The goal is a density of 7.65 g/cm³, with a tolerance of 0.10 g/cm³. We go through 10 crystals of space group R-3m one at a time and calculate the density with r2SCAN in the unnamed code. For all candidates, the mean atomic mass is available beforehand, as listed below.

| candidate | mean atomic mass (u) |
|---|---|
| CdCN2 | 38.11 |
| Hg6As3P | 145.93 |
| Li2Mg4CoAu | 45.88 |
| LiAg3O2 | 60.42 |
| KAsO2 | 36.50 |
| Zr4WSi5 | 68.92 |
| YCuO2 | 46.11 |
| InAgSe2 | 95.16 |
| VSiO2 | 27.76 |
| YAuS2 | 87.50 |

The choice follows a trend in earlier results for crystals of space group R-3m: where the mean atomic mass is higher, the density is mostly higher as well.

1. We start with LiAg3O2, which gives 6.20 g/cm³.
2. Too low, so we turn to InAgSe2, whose mean atomic mass of 95.16 u is higher. It gives 7.00 g/cm³.
3. To bring the result up toward the target, we choose a higher mean atomic mass: Hg6As3P with 145.93 u, giving 9.18 g/cm³.

The search ends here without a match. The results so far and the search rule place the wanted crystal at mean atomic mass between 95.16 u and 145.93 u, but none of the untried candidates falls in that range. The closest result is that of InAgSe2, at 7.00 g/cm³.